We search among 11 crystals that contain lead for one with a minimum direct gap of 0.747 eV. A difference of 0.080 eV is allowed. Each candidate is calculated in turn with RPBE in SIESTA.

The volume per atom of every candidate is known from earlier calculations. Here they are.

```
candidate         structure  volume per atom (Å³)
RbPb2PBr2             P-6m2                35.541
CdPb2Se3              P-3m1                29.291
CaTi2PbO6            P4/mmm                12.415
CdPbTeSe                R3m                30.660
SrTi2PbO6            P4/mmm                12.680
SnPb4Se5             I4/mmm                31.434
PbZrO3     cubic perovskite                14.958
BaPbCl2F2              R-3m                28.480
BaPbSO                  R3m                26.025
HfPbSO2              P4/mmm                18.183
PbSe            zinc blende                42.796
```

Earlier results hold a useful hint for crystals that contain lead. Those with a larger volume per atom tend to have a smaller minimum direct gap. So the volume per atom guides the search.

The first candidate is BaPbSO. Its minimum direct gap comes out as 2.009 eV. The result is too high. A crystal with a larger volume per atom should help. We choose RbPb2PBr2, at 35.541 Å³, and get 0.392 eV. A linear estimate through the two most recent results gives a volume per atom of about 33.452 Å³. Of the candidates still available, SnPb4Se5 lies nearest at 31.434 Å³, and its result is 0.425 eV. The value is below the target. Next comes CdPb2Se3, whose volume per atom is smaller at 29.291 Å³. The result is 0.764 eV. This crystal meets the target of 0.747 eV. The search ends after four runs.